**Screening of crystals of space group F-43m for entropy at 298 K**

Which of 10 crystals of space group F-43m has an entropy at 298 K of 33.2 J/(K·mol of atoms), within 0.4 J/(K·mol of atoms)? To answer this, the entropy at 298 K is calculated for one candidate at a time with PET-OMAD-S in UPET. Values of the volume per atom, taken from earlier calculations, are shown for every candidate in the table.

<table>
<tr><th>candidate</th><th>volume per atom (Å³)</th></tr>
<tr><td>Li2InAg</td><td>17.047</td></tr>
<tr><td>Li2AuGe</td><td>14.466</td></tr>
<tr><td>TaRuWMo</td><td>15.433</td></tr>
<tr><td>Li2AlPt</td><td>13.441</td></tr>
<tr><td>TaNbW2</td><td>16.507</td></tr>
<tr><td>Li2CuGe</td><td>12.686</td></tr>
<tr><td>Li2GaAu</td><td>14.441</td></tr>
<tr><td>WTeS</td><td>21.801</td></tr>
<tr><td>Be5Co</td><td>7.917</td></tr>
<tr><td>Na2AuSn</td><td>20.799</td></tr>
</table>

For crystals of space group F-43m, earlier results indicate that the entropy at 298 K is mostly higher where the volume per atom is larger. This trend guides the choice. As a starting point, Be5Co is calculated, giving an entropy at 298 K of 12.9 J/(K·mol of atoms). The value is below the target. Moving to a larger volume per atom, the search turns to Li2InAg (17.047 Å³), which gives 33.4 J/(K·mol of atoms). With this value inside the tolerance, the search is complete after two runs.